At what biaxial strain in the (110) plane does the Fermi velocity of TiN (rock salt) reach 7.158 ×10⁵ m/s, to within 0.010 ×10⁵ m/s? We answer this with calculations using PBEsol in VASP. The choice is restricted to -0.5, 0, +0.5 and +1 %, since these are the only settings at which a run can be made.

Our first calculation is made at 0 %. It gives 7.272 ×10⁵ m/s. This is too high, and a single run does not tell us which way to go. A second run at -0.5 % gives 7.310 ×10⁵ m/s. The last step went the wrong way, so we turn to +1 %, on the other side. This gives 7.126 ×10⁵ m/s. The target lies between the results at 0 % and +1 %, so we try +0.5 %, which lies between them. It gives 7.199 ×10⁵ m/s. The target of 7.158 ×10⁵ m/s lies between the results for +0.5 % and +1 %, two neighbouring settings, but neither result is within the tolerance. The closer of the two is +1 %, with 7.126 ×10⁵ m/s. A straight line between the two results reaches the target at about +0.78 %.